### Finding the biaxial strain in the (001) plane that gives Ba2HfPbO6 (P4/mmm) the wanted density

I need the biaxial strain in the (001) plane at which Ba2HfPbO6 (P4/mmm) has a density of 8.25 g/cm³, with a tolerance of 0.01 g/cm³. To find it I ran PBEsol calculations in VASP at several settings. My runs are limited to -0.75, 0, +0.75 and +1.5 %.

A first calculation at 0 % yields 8.43 g/cm³.

It is known that stretching a crystal usually lowers its density. The value I have is too high, so I stepped to +0.75 % on the appropriate side and obtained 8.34 g/cm³.

A straight line through the last two runs reaches the target at about +1.50 %. The nearest available setting is +1.5 %, which gives 8.25 g/cm³.

The run at +1.5 % gives 8.25 g/cm³ and meets the target. In total I needed three runs.